This search looks for the strain along [0001] under uniaxial stress that gives SiC (P3m1) a band gap of 1.59 eV, within 0.01 eV. Each run is a calculation with PBEsol in VASP 6.6.1. Runs were possible at a fixed set of values, namely -3.6, -2.4, -1.2 and 0 %.

The search begins at 0 %, which gives 1.89 eV. The first run sat at one end of the range of settings, and its result came out too high. That leaves settings on one side only. The next run, at -2.4 %, gives 1.73 eV. The last two runs define a straight line. It hits the target at roughly -4.5 %. At -3.6 %, the nearest setting, the value is 1.60 eV. The value falls within the tolerance. With three runs, the search is complete.